**Candidates from point defects in crystals that contain arsenic with a required change in volume per atom**

We look for a crystal among 11 point defects in crystals that contain arsenic whose change in volume per atom is -2.28 %, to within 0.20 %. Each candidate is calculated in turn with PBEsol, using the unnamed code.

The following table lists the distance to the site's neighbours of each candidate, taken from earlier calculations.

| candidate | crystal structure | defect | mean distance to neighbours (Å) |
|---|---|---|---|
| NiPtAs4 | P2_1/c | P-doped, cell of 24 atoms | 2.37 |
| NaZnAs | P4/nmm | Pb-doped, cell of 24 atoms | 2.83 |
| Al2Ga2SbAs3 | Amm2 | Si-doped, cell of 48 atoms | 2.45 |
| Al2GaInSbAs3 | P1 | 16.7% Ge | 2.46 |
| Ga3Sb2As | Cmc2_1 | 8.33% Si | 2.56 |
| AlGa3SbAsP2 | Aem2 | Be-doped, cell of 32 atoms | 2.24 |
| Al5GaAs3N3 | P3m1 | Te-doped, cell of 48 atoms | 2.59 |
| Ba7Ga4As9 | Pmmn | La-doped, cell of 40 atoms | 3.22 |
| Al4As3P | P-43m | 8.33% Sn | 2.60 |
| Ga3In4AsP6 | Cm | Sn-doped, cell of 28 atoms | 2.66 |
| Al2GaAs2P | Cm | 25% Te | 2.70 |

Since earlier results for point defects in crystals that contain arsenic show that a larger distance to the site's neighbours mostly goes with a larger change in volume per atom, the distance to the site's neighbours serves as a guide in this search.

1. Starting with Al2GaAs2P with 25% Te, we obtain a change in volume per atom of 3.12 %.
2. That is above the target, so we choose Be-doped AlGa3SbAsP2, whose distance to the site's neighbours of 2.24 Å is smaller. It gives -2.15 %.

It matches the target of -2.28 % within the tolerance, and the search stops after two runs.